We want the strain along [111] under uniaxial stress that brings the volume per atom of Mo (bcc) to 15.40 Å³, with a tolerance of 0.01 Å³. To find it, we run calculations with PBEsol in VASP 6.6.1 at several settings. The available settings are limited to -1.2, 0, +1.2 and +2.4 %.

Our first try is at 0 %, and it comes out at 15.34 Å³. With the result too low, we use a piece of physics: stretching a crystal usually gives it more volume. That puts the next setting at +2.4 %, and the calculation gives 15.45 Å³. Using a linear estimate through the last two points gives about +1.3 %. The nearest setting is +1.2 %, and there the value is 15.40 Å³. That is close enough. The setting +1.2 % gives 15.40 Å³, and the target of 15.40 Å³ is met after three runs.